# Setting the mean nearest-neighbour distance of ZrHfTi2Si8 (Cm) by biaxial strain in the (001) plane

Sought here is the biaxial strain in the (001) plane at which ZrHfTi2Si8 (Cm) attains a mean nearest-neighbour distance of 2.5849 Å, within 0.0020 Å, as calculated with PBE in VASP. At present, runs can be set up at 0, +0.8, +1.6 and +2.4 % only.

With the first setting, +1.6 %, the value is 2.5695 Å. So far the value is too low. Since stretching a crystal usually moves its atoms apart, the next setting lies on the side that corrects this, and +2.4 % gives 2.5852 Å. With this, the search is complete after two runs.